# Screening films that contain selenium for a wanted ionisation energy

Question: which of 9 films that contain selenium has an ionisation energy of 5.8 eV, within 0.1 eV? The ionisation energy is calculated for one candidate at a time, with PBEsol in GPAW. Earlier calculations give the mean nearest-neighbour distance of each candidate:

| candidate | crystal structure | film | mean nearest-neighbour distance (Å) |
|---|---|---|---|
| Li2Se(111) | antifluorite | 13.7 Å | 2.5640 |
| Zn3SeS2(100) | Imm2 | 5.8 Å | 2.2905 |
| Sn3Te2Se(11-20) | P-3m1 | 8.7 Å | 2.8623 |
| Zn2HgTe2Se(11-20) | P3m1 | 8.6 Å | 2.5468 |
| LiAsSe2(110) | C2/m | 5.4 Å | 2.4459 |
| Ge3TeSeS(010) | Cm | 7.9 Å | 2.5472 |
| Pb2SeS(11-20) | R-3m | 4.3 Å | 2.7229 |
| Zn2HgSeS2(100) | Imm2 | 3.9 Å | 2.3095 |
| GeSnTeSe(11-20) | R3m | 8.4 Å | 2.6793 |

Among films that contain selenium, a larger mean nearest-neighbour distance mostly goes with a lower ionisation energy, according to earlier results. The choice follows this. First candidate: GeSnTeSe(11-20), with an ionisation energy of 4.7 eV. The result is below target. Next comes Zn3SeS2(100), whose mean nearest-neighbour distance is smaller at 2.2905 Å, and it gives 5.9 eV. This is the crystal that was looked for, so the search stops here.